One at a time, 8 crystals of space group Pm are calculated with MS2 in GPAW 26.7.0 until one has an effective hole mass of 3.911 mₑ, within 0.010 mₑ. Relaxation of the structures was done separately, with PBEsol. Earlier calculations supply the following values of band gap:

```
candidate      band gap (eV)
Ga5InSb3P3              0.50
Al8As5P3                1.66
Ga5InSb2AsP3            0.62
Al2GaInSbAsP2           0.69
MgZnGe2O4               1.95
Al2B2PN3                1.62
Ga5InSbAs2P3            0.66
Al4SbAs2P               1.30
```

In earlier results for crystals of space group Pm, band gap and effective hole mass mostly rise together, a larger band gap coming with a larger effective hole mass. The next candidate is chosen accordingly.

1. Calculated first, Al4SbAs2P gives 0.319 mₑ.
2. The value is too low, so MgZnGe2O4 is tried next for its larger band gap of 1.95 eV. It gives 3.904 mₑ.

This crystal is the one looked for, found after two runs.